Picking a crystal from crystals that contain gold by its transverse speed of sound

Which of 14 crystals that contain gold had a transverse speed of sound of 1.24 km/s, within 0.04 km/s? To find out, we calculated the transverse speed of sound of one candidate at a time, using PET-OMAD-S in UPET. The mean atomic mass of each candidate was known beforehand and is listed below.

| candidate | structure | mean atomic mass (u) |
|---|---|---|
| AuSn | NiAs type | 158 |
| Mg2AuRh | P4/mmm | 87 |
| CuAuSb2 | P-3m1 | 126 |
| InAg3Au3Sn | P3m1 | 144 |
| AlAu3 | Cu3Au type | 154 |
| Au3Rh | Cu3Au type | 173 |
| Cu3AuSn4 | P-6m2 | 108 |
| Zn3Cu2Au7 | P-62m | 142 |
| InAg3Au3Sn | P-6m2 | 144 |
| Cu2AgAuPd2Sn2 | Pm | 110 |
| Mg4AgAu3Sb4 | P-43m | 107 |
| TiAlAu | half-Heusler | 91 |
| InCuAu2Bi | P3m1 | 156 |
| CuAu3 | Cu3Au type | 164 |

Our choice was guided by earlier results for crystals that contain gold. In those, a higher mean atomic mass had mostly come with a lower transverse speed of sound. We started with InCuAu2Bi. Its transverse speed of sound was 0.89 km/s. Too low. We moved to a crystal with a lower mean atomic mass and chose Zn3Cu2Au7, at 142 u. Its result was 1.30 km/s. The last value was too high, so we looked for a higher mean atomic mass. With 144 u, InAg3Au3Sn (P3m1) fit, and it gave 1.20 km/s. The value lay within the tolerance, so this crystal was the one, and the search was complete after three runs.